Minimum direct gap of crystals that contain silicon: search for a target value

Calculations with rVV10 in Quantum ESPRESSO were made, one candidate at a time, to find which of 16 crystals that contain silicon had a minimum direct gap of 4.8 eV within 0.2 eV.

The candidates, with their volume per atom from earlier calculations, were as follows.

\begin{tabular}{lrr}
\hline
candidate & structure & volume per atom (Å³) \\
\hline
HfPtSi & half-Heusler & 19.396 \\
LiAlSi & half-Heusler & 17.654 \\
YSiTe3 & P-31m & 33.631 \\
SiSe2 & CdI2 type & 22.305 \\
SiC3 & P3m1 & 8.313 \\
LiGaSi & half-Heusler & 17.415 \\
SiGeP2 & P3m1 & 23.761 \\
SiSe2 & C222\_1 & 28.682 \\
LiInSi & half-Heusler & 20.917 \\
SiO2 & fluorite & 8.185 \\
TiPtSi & half-Heusler & 17.412 \\
SiO2 & rutile & 8.152 \\
HfSi2O6 & C222 & 17.334 \\
SiGe & zinc blende & 22.057 \\
MgSiAs2 & I-42d & 24.441 \\
BaAlSiH & P3m1 & 21.497 \\
\hline
\end{tabular}

Previous results for crystals that contain silicon indicated that the minimum direct gap mostly fell as the volume per atom rose, those with a larger volume per atom having a smaller minimum direct gap. The search followed this.

LiGaSi came first and gave a minimum direct gap of 0.8 eV. Being too low, the result pointed to a smaller volume per atom. SiO2 (rutile) (8.152 Å³) was calculated next and gave 4.9 eV. This one fell within the tolerance and was taken as the result of the search for 4.8 eV.